The density of RuO2 (rutile) should come to 7.043 g/cm³ (tolerance 0.010 g/cm³). The biaxial strain in the (001) plane is varied, and each setting is calculated with PET-OMat-S in UPET. The available settings are -2.25, -1.5, -0.75 and 0 %, and no others can be run.

First run at 0 %: 6.938 g/cm³. So far the value is too low. Known from physics: stretching a crystal usually lowers its density. Next run uses −1.5 % and gives 7.080 g/cm³. Between −1.5 % and 0 % the value must cross the target. At −0.75 % the result is 7.008 g/cm³. Result: no setting found. The target, 7.043 g/cm³, lies between what −1.5 % and −0.75 % give. These two are neighbours and both fall outside the tolerance. Of the two, −0.75 % is closer, at 7.008 g/cm³. A linear estimate places the target near −1.11 %.